Among 11 point defects in crystals that contain nitrogen, one is to be found whose defect formation energy equals 1.854 eV within a tolerance of 0.400 eV. The candidates are calculated one after another, with PET-OMat-S+D3(BJ) in UPET 0.3.1. The following values of the outward shift of the neighbours are available from earlier calculations.

\begin{tabular}{lrrr}
\hline
candidate & crystal structure & defect & mean outward shift of neighbours (Å) \\
\hline
GaIn2N3 & P3m1 & Ga vacancy (site 1 of 2), cell of 35 atoms & 0.47 \\
GaAlN2 & Cm & Ga-on-Al antisite (site 1 of 3), cell of 24 atoms & 0.05 \\
Y2Sc3N5 & I4/mmm & N vacancy (next to 6 Sc), cell of 49 atoms & 0.11 \\
Al4GaInN6 & Cm & In-on-Al antisite (site 2 of 4), cell of 36 atoms & 0.20 \\
Al5InN6 & P3m1 & Al-on-In antisite, cell of 48 atoms & -0.19 \\
ZnSiN2 & R3m & N vacancy (next to 3 Si and 1 Zn), cell of 27 atoms & -0.05 \\
YSc5In2N8 & R3m & Sc-on-In antisite (site 2 of 2), cell of 48 atoms & -0.05 \\
Ge5SnN8 & Pm & N vacancy (site 5 of 8), cell of 27 atoms & -0.10 \\
Si2GeN4 & Pm & N vacancy (site 2 of 8), cell of 27 atoms & -0.05 \\
ScAlInN3 & P3m1 & N vacancy (next to 3 In and 3 Sc), cell of 23 atoms & -0.01 \\
Sc3Al2N5 & R-3m & Sc vacancy (site 2 of 2), cell of 39 atoms & 0.07 \\
\hline
\end{tabular}

For point defects in crystals that contain nitrogen, earlier results indicate that the defect formation energy is mostly higher where the outward shift of the neighbours is larger. This trend is used in choosing the next candidate.

For the Al-on-In antisite in Al5InN6, taken first, the defect formation energy comes out as −3.801 eV. This is too low, so a crystal with a larger outward shift of the neighbours is taken next: the Ga-on-Al antisite in GaAlN2, whose outward shift of the neighbours is 0.05 Å. It gives 1.896 eV. This result is within the tolerance of the target, so the search among the crystals is complete.